Screening crystals that contain aluminium by formation energy

Which crystal, of 9 crystals that contain aluminium, reaches a formation energy of -3.3551 eV/atom, within 0.1000 eV/atom? Candidates are calculated singly with LDA in VASP 6.6.1.

Below is the volume per atom for each candidate, as found in earlier calculations.

| candidate | structure | volume per atom (Å³) |
|---|---|---|
| NbAl3Pt2 | Pmc2_1 | 14.998 |
| Al3Ga2Sb5 | R3m | 28.399 |
| Lu2AlGaO6 | P-6m2 | 11.312 |
| Al2Ga3As4P | Cm | 21.744 |
| TiAlW2 | Heusler | 14.933 |
| AlCuSeS | R3m | 19.229 |
| La2ScAlO6 | P4/mmm | 11.639 |
| Al5Pt | I4/mcm | 16.462 |
| CaAl2 | I4/mmm | 20.871 |

Earlier results for crystals that contain aluminium show that those with a larger volume per atom mostly have a higher formation energy. This guides the choice of candidate. First: TiAlW2. Result: 0.1739 eV/atom. That is too high, so the next candidate has a smaller volume per atom: Lu2AlGaO6, at 11.312 Å³. It gives -3.3779 eV/atom. A match. Search finished after two runs.